To find the share of Te replaced by S that brings the lattice parameter b of MgTe (wurtzite) to 7.34 Å (within 0.05 Å), a series of SCAN+rVV10 calculations was run in VASP. Runs are available only at 0, 25, 50, 75 and 100 %.

The first run, at 100 %, gives 6.95 Å. The first run used the setting at one end of the range, and its value came out too low. Only settings on one side remain, so 50 % is next. It gives 7.36 Å. That is within tolerance of the target, so the search stops here.